Which biaxial strain in the (10-10) plane brings the in-plane stress of InBAsP (P3m1) to −3.287 GPa, give or take 0.300 GPa? The answer comes from LDA calculations in GPAW 26.7.0. Results are available for -1.6, -0.8, +0.8 and +1.6 %, and nowhere in between.

The first run, at +1.6 %, gives 3.146 GPa. It is known that more stretching needs more tensile stress. With the current value too high, the next setting is −0.8 %, and it gives −1.666 GPa. A linear estimate from the previous two runs gives about −1.61 %. Next comes −1.6 %, the nearest available setting, with −3.455 GPa. This is within the tolerance, so the search ends here.